**Pressure and the volume per atom of CdSe (zinc blende)**

For CdSe (zinc blende), we look for the pressure at which the volume per atom equals 29.7 Å³ within a tolerance of 0.2 Å³. The answer is found by running PBE calculations in GPAW at several settings. Because runs are possible only at 0, 2, 4, 6 and 8 GPa, any setting outside this list lies beyond what the data set can address.

A first calculation at 8 GPa returns 26.0 Å³. The result up to here was too low. Given that pressure lowers the volume per atom, the appropriate next setting was 4 GPa, and it gave 27.5 Å³. A linear estimate from the last two runs places the target near -1.9 GPa, so the next run is made at the nearest available setting, 0 GPa. It yields 29.6 Å³. This is within the tolerance of the target, so the search ended here after three runs.